For YAuO2 (P6_3/mmc), where does the uniaxial stress hit -2.38 GPa, to within 0.40 GPa, as we vary the strain along [11-20] under uniaxial stress? We find out with PET-OMAD-S+D3(BJ) in UPET 0.3.1. We're limited here, because the only settings available for a run are -3, -1.5, +1.5 and +3 %.

First we try +3 %. That gives 3.92 GPa.

The value so far is too high, and since more stretching needs more tensile stress, the next setting to try is -1.5 %, which gives -2.37 GPa. That is close enough, and with two runs made the search is finished.